# Identifying, among films with (110) faces that contain germanium, a crystal with a given surface energy

The question is which of 8 films with (110) faces that contain germanium has a surface energy of 1.63 J/m², within 0.03 J/m². The surface energy is calculated with PBEsol in Quantum ESPRESSO 7.5, one candidate at a time.

The candidates and their mean nearest-neighbour distance, as known from earlier calculations, are set out below.

| candidate | crystal structure | film | mean nearest-neighbour distance (Å) |
|---|---|---|---|
| Na2ZnGeO4(110) | C222_1 | 10.9 Å | 1.8979 |
| TiPtGe(110) | half-Heusler | 8.4 Å | 2.5002 |
| TiSiGe(110) | F222 | 4.2 Å | 2.4959 |
| RuGe(110) | CsCl type | 6.4 Å | 2.5438 |
| ZrPtGe(110) | half-Heusler | 6.5 Å | 2.5811 |
| ZrTiSi2Ge2(110) | F222 | 4.3 Å | 2.5431 |
| LaNi2SiGe(110) | I4mm | 4.1 Å | 2.3699 |
| Ge2N2O(110) | Cmc2_1 | 14.8 Å | 1.7820 |

Among films with (110) faces that contain germanium, a larger mean nearest-neighbour distance has in earlier results mostly gone with a higher surface energy, which served as a guide in choosing the next candidate. The first candidate is ZrTiSi2Ge2(110), whose surface energy comes out as 1.43 J/m². This is too low, so a crystal with a larger mean nearest-neighbour distance is taken next: ZrPtGe(110), with a mean nearest-neighbour distance of 2.5811 Å. It gives 2.12 J/m². The value being too high, the search turns to RuGe(110), which has a smaller mean nearest-neighbour distance (2.5438 Å). Its calculated value is 1.61 J/m². Its result meets the target of 1.63 J/m² within the tolerance, which identifies it as the crystal sought.